Question: which of 10 crystals of four elements has a reflectance at 589 nm of 28.4 %, within 2.0 %? The reflectance at 589 nm is calculated for one candidate at a time, with PBEsol in VASP 6.6.1. The table below gives the band gap of the candidates as found in earlier calculations.

\begin{tabular}{lr}
\hline
candidate & band gap (eV) \\
\hline
GaBSbAs (Pmm2) & 0.0 \\
In4Cu4Se7S (Imm2) & 0.0 \\
Li8AlGa3Rh4 (P-43m) & 0.0 \\
Cu2PdPtO4 (P2/m) & 0.0 \\
YScC3N6 (Cm) & 2.0 \\
CaAg2SiS4 (I222) & 0.4 \\
MgSn2SeS2 (I4/mmm) & 0.3 \\
ZnCdC2N4 (P-3m1) & 2.1 \\
TaNbIn2O8 (P2) & 3.4 \\
Sr2TaAlO6 (Fm-3m) & 3.6 \\
\hline
\end{tabular}

Earlier results for crystals of four elements show that those with a larger band gap mostly have a lower reflectance at 589 nm. This guides the choice.

First candidate: Sr2TaAlO6, with a reflectance at 589 nm of 14.9 %. The result lies below the target. The next candidate therefore has a smaller band gap: ZnCdC2N4, at 2.1 eV, which gives 16.9 %. To bring the value up, YScC3N6 is chosen (band gap 2.0 eV, smaller). Result: 21.1 %. The result is below target. Next comes CaAg2SiS4, whose band gap is smaller at 0.4 eV, and it gives 28.2 %. Close enough to 28.4 %, so this crystal is the answer. Stopped after four runs.